The question was at which pressure the density of Ti8CN3 (P2/m) came to 4.83 g/cm³, within 0.01 g/cm³. This was answered by r2SCAN calculations in VASP. The runs were limited to 0, 3, 6, 9 and 12 GPa. No other settings were possible.

A first calculation at 12 GPa gave 5.08 g/cm³. So far the result was too high. It is known that pressure raises the density. On that basis 6 GPa was chosen next. It gave 4.96 g/cm³. The last two results, joined by a straight line, put the target near -0.5 GPa. The next run was at 0 GPa, the closest available, and gave 4.83 g/cm³. That met the target within the tolerance. The search was closed after three runs.

Each run described above is listed here in the order it was done.

| pressure (GPa) | density (g/cm³) |
|---|---|
| 12 | 5.08 |
| 6 | 4.96 |
| 0 | 4.83 |